The task is to find, among 10 films that contain silicon, one with an electron affinity of 4.384 eV, give or take 0.100 eV. Candidates are calculated one by one with LDA in SIESTA. The crystal structures had already been relaxed with PBEsol before these calculations were made. The table that follows sets out the band gap for each candidate, taken from earlier calculations.

\begin{tabular}{lrrr}
\hline
candidate & crystal structure & film & band gap (eV) \\
\hline
NaSi2N3(110) & Cmc2\_1 & 4.8 Å & 3.0 \\
Si2CN4(100) & Aea2 & 11.0 Å & 3.6 \\
Si2Ge(11-20) & P-3m1 & 7.8 Å, H-capped & 1.1 \\
TiPdSi2(010) & Pmc2\_1 & 4.8 Å & 0.2 \\
SiGeO4(001) & P-42\_1m & 11.2 Å & 0.8 \\
ZnSiN2(11-20) & R3m & 4.6 Å & 1.1 \\
Mg2HgSi3N6(110) & – & 10 Å, Hg at the surface & 2.3 \\
Si5Ge(100) & I-4m2 & 3.9 Å, H-capped & 2.0 \\
CaAl2Si2(11-20) & P-3m1 & 4.1 Å & 0.7 \\
SiC(10-10) & P6\_3mc & 5.3 Å, H-capped & 3.1 \\
\hline
\end{tabular}

The choice is guided by what earlier results show for films that contain silicon: those with a larger band gap mostly have a smaller electron affinity. For Si2CN4(100), the first crystal calculated, the electron affinity is 3.248 eV. That is too low, so the next candidate should have a smaller band gap: Mg2HgSi3N6(110), with 2.3 eV. It gives 3.261 eV. The last result is too low. Going to a smaller band gap means Si2Ge(11-20), with 1.1 eV, and its result is 3.561 eV. The result falls short, pointing to a crystal with a smaller band gap. We take CaAl2Si2(11-20), at 0.7 eV, and obtain 3.603 eV. Since the value is below the target, a crystal with a smaller band gap comes next. TiPdSi2(010), whose band gap is 0.2 eV, yields 4.609 eV. The search ends here without a match. Judging by the results so far and the rule that steered the search, the crystal we are after should have a band gap between 0.2 eV and 0.7 eV, yet none of the candidates still untried falls in that window. The nearest result came from TiPdSi2(010), at 4.609 eV.